Among 13 crystals of space group P3m1 that contain selenium, one with a density of 7.812 g/cm³ (tolerance 0.100 g/cm³) is sought. Candidates are calculated one after the other with PET-OMat-S+D3(BJ) in UPET. The following table lists the candidates together with their known mean atomic mass.

\begin{tabular}{lr}
\hline
candidate & mean atomic mass (u) \\
\hline
Al3Ga5Se8 & 66 \\
Zn2CdTe2Se & 96 \\
Zn3Se2S & 64 \\
Hg4Te3Se & 158 \\
Mo4Se7S & 81 \\
Ga2Tl2Se3S & 102 \\
Ga2In2TeSe3 & 92 \\
Hg2TeSe & 152 \\
Mg3TeSeS & 52 \\
Mo4Te3Se5 & 97 \\
ZnBeTeSe & 70 \\
ZrHfSn3Se5S5 & 79 \\
Be3HgSeS3 & 50 \\
\hline
\end{tabular}

Earlier results for crystals of space group P3m1 that contain selenium show that those with a higher mean atomic mass mostly have a higher density. This guides the choice of the next candidate.

1. We start with Zn2CdTe2Se, which gives 5.640 g/cm³.
2. To bring the value up, we go to a higher mean atomic mass. The candidate Hg2TeSe, at 152 u, gives 7.795 g/cm³.

This crystal is the one sought, and the search ends with two runs in total.